Among 8 crystals of space group Fmm2, one is sought whose lattice parameter a is 9.2634 Å within 0.0400 Å. Calculations with PBEsol in the unnamed code are run on one candidate after another.

The mean atomic mass of every candidate is already known and listed below.

| candidate | mean atomic mass (u) |
|---|---|
| Ca2V2S3O3 | 32.62 |
| Ca2Ti2S3O3 | 32.01 |
| Ca2Hf2S3O3 | 58.13 |
| Ba2CaTi4PbO12 | 45.27 |
| Ca2Ti2SO5 | 28.79 |
| Ca2Ti2S5O | 35.22 |
| CuAg6Pd5Sn4 | 107.36 |
| Ca2Zr2S3O3 | 40.68 |

Earlier results for crystals of space group Fmm2 show that those with a higher mean atomic mass mostly have a larger lattice parameter a. We use this to choose the next candidate.

For Ca2Ti2S5O, the first candidate, the calculation gives 8.3032 Å. Since the result is too low, we turn to Ca2Hf2S3O3, which has a higher mean atomic mass (58.13 u). It gives 8.7093 Å. The last result sits below the target. Next comes CuAg6Pd5Sn4, with its higher mean atomic mass of 107.36 u, and it gives 9.2814 Å. So the answer is CuAg6Pd5Sn4, with 9.2814 Å against a target of 9.2634 Å.